At which pressure does the volume per atom of K2AgSbBr6 (Fm-3m) reach 30.8 Å³, within 0.2 Å³? Calculations with r2SCAN in VASP are used to answer this question. Calculations are available only at the following settings: 0, 1, 2, 3 and 4 GPa.

At 0 GPa, the starting point, the calculation returns 34.4 Å³. It is well established that pressure lowers the volume per atom. As the current result was too high, the setting 2 GPa was the sensible next choice, and it returned 32.3 Å³.

The two latest results, joined by a straight line, suggest about 3.4 GPa. At 3 GPa, the closest available value, the calculation gives 31.4 Å³. Drawing a straight line through the last two points places the target near 3.7 GPa. The run is made at 4 GPa, the nearest possible setting, and returns 30.7 Å³. That is close enough to the target of 30.8 Å³, so the search stops after four runs.